### Finding the share of Si replaced by Sn that gives SiGe (wurtzite) a target Young's modulus

We want to find the share of Si replaced by Sn at which SiGe (wurtzite) has a Young's modulus of 120.9 GPa, to within 3.0 GPa, using PET-MAD-S 1.6 in UPET 0.3.1. Only the settings 0, 33.3, 66.7, 83.3 and 100 % are available for runs, so the search is limited to these.

At 33.3 %, the first calculation yields 107.7 GPa.

Since the value is too low and one point alone gives no direction, we try 0 % next, which yields 122.1 GPa.

This meets the tolerance, and the search is finished.

Between the runs, the value of 120.9 GPa would be hit exactly at around 2.8 %.